### Thickness of a film with (100) faces needed for a given mean nearest-neighbour distance in Ga5As2P3 (C2)

This search varies the thickness of a film with (100) faces for Ga5As2P3 (C2). The target is a mean nearest-neighbour distance of 2.4191 Å, give or take 0.0060 Å. The calculations use PBEsol in VASP. The runs are limited to 4.4, 8.7, 13.1 and 17.5 Å.

We start at 17.5 Å. The result is 2.3954 Å.

The first run sat at the edge of the available settings. Its value came out too low. All remaining candidates lie on one side, and 8.7 Å is next. It yields 2.4176 Å. The result lies within the tolerance. No further runs are needed.